We look for the share of Al replaced by In at which Al3BSb2As2 (Amm2) has a density of 4.35 g/cm³. A deviation of up to 0.07 g/cm³ is accepted. The calculations use r2SCAN in GPAW 26.7.0. The only settings that can be computed are 0, 33.3, 66.7 and 100 %.

The first run is at 33.3 %. It gives 4.84 g/cm³.

The first value lies above the target. One run cannot tell which way to move. A second run at 66.7 % gives 5.32 g/cm³.

The last step went the wrong way. The next run is at 0 %, on the other side. It gives 4.31 g/cm³.

This value is close enough to 4.35 g/cm³. The search ends after three runs.